Screening crystals of space group C2/m for a target minimum direct gap

Using HSE06@PBE in GPAW, we look for a crystal with a minimum direct gap of 6.819 eV, within 0.200 eV, among 15 crystals of space group C2/m. The candidates are calculated one by one. The atomic positions and cell shapes were relaxed with PBE+D3(BJ) first.

For every candidate, the mean atomic mass is known in advance. Here are the values:

| candidate | mean atomic mass (u) |
|---|---|
| InBr3 | 89 |
| SbSeS | 78 |
| InSbS3 | 67 |
| MoSeS | 69 |
| Ga2SeS | 63 |
| NbCl4 | 47 |
| Bi2Sb2Te3S3 | 114 |
| Hg6Si2O7 | 91 |
| AgPH2O2 | 29 |
| As2Te3 | 107 |
| Hg3Bi2S2Cl8 | 91 |
| Mg2CdCl6 | 42 |
| Mg2SnBr6 | 72 |
| LiPH2O2 | 12 |
| Ga3Te2Se | 91 |

Among crystals of space group C2/m, earlier results show the minimum direct gap mostly falling as the mean atomic mass rises: a higher mean atomic mass usually means a smaller minimum direct gap. This guides the search. Starting with Ga2SeS, we get a minimum direct gap of 1.958 eV. That is too low, so the next candidate should have a lower mean atomic mass: AgPH2O2, with 29 u. It gives 4.375 eV. Since we are below the target, we move to a lower mean atomic mass and try LiPH2O2, with a mean atomic mass of 12 u. This gives 6.804 eV. That meets the target of 6.819 eV within the tolerance, so this is the crystal we wanted.